# Worked example: which biaxial strain in the (0001) plane yields the wanted band gap for SrSb2O6 (P-31m)

Our target is a band gap of 3.26 eV for SrSb2O6 (P-31m), with a tolerance of 0.04 eV. The quantity to vary is the biaxial strain in the (0001) plane. Calculations are done with RPBE+D3 in GPAW 26.7.0. Before these calculations, all structures had been relaxed with PBE. Only the settings -3.6, -2.4, -1.2 and 0 % are available for the calculations.

A first calculation at 0 % yields 2.94 eV. A first result below the target at the outermost setting leaves only one direction open. The search therefore turns to -1.2 % and finds 3.17 eV. We are closer, but still short of the target. We push on to -2.4 % and get 3.39 eV. No available setting meets the tolerance. The target 3.26 eV falls between the results for -2.4 % and -1.2 %, which are neighbours. We report -1.2 % as the closest, giving 3.17 eV. Linear interpolation puts the target near -1.7 %.